Which of 11 crystals that contain germanium has a minimum direct gap of 0.794 eV, within 0.100 eV? You calculate the minimum direct gap for one candidate at a time with rVV10 in the unnamed code. The following table shows, for each candidate, the formation energy that earlier calculations report.

```
candidate          formation energy (eV/atom)
InGe2SbSe5 (P3m1)                       -0.32
Sc2Ge2S5 (P-3m1)                        -1.28
InGeSb3S7 (P3m1)                        -0.43
GeSnSb4Te8 (R-3m)                       -0.15
Sr2GeSnF8 (P4mm)                        -3.19
GeSnS2 (Pmc2_1)                         -0.52
GeBiSb3Te7 (P3m1)                       -0.14
CdGe2Cl6 (P-3m1)                        -1.10
HfCdGe2O5 (P3m1)                        -1.69
GeTe (Pnma)                             -0.11
Sc2Ge2Te5 (P-3m1)                       -0.67
```

For crystals that contain germanium, previous calculations show that formation energy and minimum direct gap mostly move in opposite directions. A higher formation energy thus points to a smaller minimum direct gap, and we choose accordingly.

The first candidate is GeSnS2, and its minimum direct gap comes out as 1.347 eV. To bring the value down, you take GeTe, with a higher formation energy (-0.11 eV/atom), and obtain 0.723 eV. The value is close enough to 0.794 eV, so this crystal is the answer.